Calculations with r2SCAN+D4 in VASP were run to find the biaxial strain in the (0001) plane that brings the band gap of Bi2S3 (R-3m) to 0.991 eV, within 0.010 eV. For this search, the permitted settings are -1.5, -0.75, 0, +0.75 and +1.5 % and no others.

At 0 %, the first run gives 1.046 eV. With the value above the target and only one run so far, a second run at −0.75 % is needed. It yields 1.097 eV.

According to a straight line through the last two runs, about +0.81 % should meet the target. The run at +0.75 %, the closest setting, gives 0.995 eV. The target of 0.991 eV is met within the tolerance, and no further runs are needed.